For Si2GeSnO8 (Pmmm), we search for the strain along [010] under uniaxial stress that brings the density to 5.413 g/cm³, accepting any result within 0.005 g/cm³. All runs use MACE-MPA-0+D3(BJ) in MACE. Runs are available at 0, +0.8, +1.6 and +2.4 % and at no other settings.

At +2.4 %, the starting point, the calculation yields 5.374 g/cm³.

The value obtained so far is too low. Since stretching a crystal usually lowers its density, the next run uses +0.8 %, which gives 5.447 g/cm³.

At +1.6 %, the available setting closest to the linear estimate of +1.55 % from the last two runs, the result is 5.411 g/cm³.

The target is reached at +1.6 %, where the result is 5.411 g/cm³. In total the search needed three runs.